For TiSi2C3 (P3m1), I'm looking for the strain along [0001] under uniaxial stress that gives a volume per atom of 11.53 Å³ ± 0.01 Å³, using PBE in VASP. For this check, the available settings are 0, +1, +2 and +3 %, so the answer has to come from one of those.

At 0 % the result is 11.38 Å³. Stretching a crystal usually gives it more volume. Given that the value is too low, +1 % is the sensible next setting, and it gives 11.45 Å³.

Drawing a straight line through the last two results puts the target near +2.1 %. I ran the nearest setting, +2 %, and got 11.53 Å³. That is within the tolerance, so the search stops here.